Here we search among crystals. There are 10 crystals with the cubic perovskite structure to choose from. We want an elastic constant C44 of 24.39 GPa (within 3.00 GPa). Each calculation uses Quantum ESPRESSO 7.5 with PBEsol and covers one candidate. The table below lists the formation energy for each candidate. These values come from earlier calculations.

| candidate | formation energy (eV/atom) |
|---|---|
| CsBaH3 | −0.3094 |
| AgWO3 | −1.4593 |
| BaWO3 | −2.4627 |
| SrZrO3 | −3.3469 |
| SrSnO3 | −2.2843 |
| CsSrH3 | −0.4046 |
| CsGeI3 | −1.0229 |
| SrHfS3 | −1.7441 |
| CsCaH3 | −0.4492 |
| BaLiH3 | −0.5753 |

We can use a trend seen in crystals with the cubic perovskite structure. Those with a higher formation energy mostly have a lower elastic constant C44. Our first calculation is for SrZrO3. It gives 74.60 GPa. Since the value exceeds the target, the next candidate should have a higher formation energy. This is SrHfS3, at −1.7441 eV/atom, which yields 28.24 GPa. Draw a straight line through the last two results. It puts the target at a formation energy of about −1.6110 eV/atom. Of the candidates left, AgWO3 comes nearest, at −1.4593 eV/atom. It gives 24.01 GPa. This crystal is the one we were looking for.